Screening crystals of space group R3 that contain oxygen by Young's modulus

Among 11 crystals of space group R3 that contain oxygen, which one has a Young's modulus of 146 GPa (within 3 GPa)? We compute candidates singly with MACE-MPA-0 in MACE.

The table below lists the formation energy for each candidate, taken from earlier calculations.

```
candidate,formation energy (eV/atom)
LiTaNbAgO6,-2.387
KNaSb2O6,-1.778
GaCuSiSnO6,-1.809
Ti3InO6,-2.681
ScGaO3,-2.733
Y2ScGaO6,-3.177
Ta2PbO6,-2.718
NaTiSnBiO6,-2.122
Sc2Al3In3O12,-2.683
NaRu2BiO6,-1.242
ScRuBi2O6,-1.784
```

To choose candidates, we use a trend from earlier results: among crystals of space group R3 that contain oxygen, a higher formation energy mostly comes with a lower Young's modulus.

The search begins with NaRu2BiO6 and obtains 113 GPa. Since the value is too low, we choose KNaSb2O6, with a lower formation energy of −1.778 eV/atom, and obtain 75 GPa. This result for KNaSb2O6 departs from the target despite its formation energy, so the rule of thumb has limits. The search goes on. Since the value is too low, we choose ScGaO3, with a lower formation energy of −2.733 eV/atom, and obtain 185 GPa. Fitting a straight line to the last two results places the target at a formation energy of about −2.394 eV/atom. LiTaNbAgO6, at −2.387 eV/atom, is the closest of those left, and its result is 128 GPa. A linear estimate from the last two results suggests a formation energy of roughly −2.496 eV/atom. The closest remaining candidate is Ti3InO6 (−2.681 eV/atom), which yields 147 GPa. That matches the target 146 GPa within the tolerance, and the search stops at this crystal after five runs.